For MoTeO6 (single layer), the biaxial strain in its plane is sought that gives a density of states near the Fermi level of 0.304 states/eV per atom to within 0.004 states/eV per atom. Each setting is evaluated with PBE in CP2K 2026.2. Runs can be carried out at 0, +1.5, +3 and +4.5 %, and at no other settings.

The first run, at 0 %, gives 0.206 states/eV per atom. Because the opening run at the extreme end of the range already produced a value below the target, the search could move in one direction only. At +1.5 % the result was 0.250 states/eV per atom. The last two runs, joined by a straight line, point to roughly +3.3 %. Since +3 % is the nearest setting available, it is calculated next and gives 0.307 states/eV per atom. In total three runs were needed, as this result falls within the tolerance.